Finding the thickness of a film with (001) faces that gives BaO2 (I4/mmm) its target minimum direct gap

At which thickness of a film with (001) faces does the minimum direct gap of BaO2 (I4/mmm) hit 2.841 eV, within 0.010 eV? We find out by running r2SCAN calculations in VASP. The choice is restricted to the settings we can actually run, which are 6.8, 10.1, 13.5 and 16.9 Å.

Our first run is at 10.1 Å. It comes out at 2.890 eV. Too high so far. One run is not enough to know which way to go, so a second one at 6.8 Å follows, giving 3.014 eV. The step took us further from the target, so next is 16.9 Å, on the opposite side. It comes out at 2.811 eV. The target lies between the results at 10.1 Å and 16.9 Å, so the next run is at 13.5 Å, in between. It gives 2.838 eV. Good enough: it is inside the tolerance band around 2.841 eV, so no further runs are needed.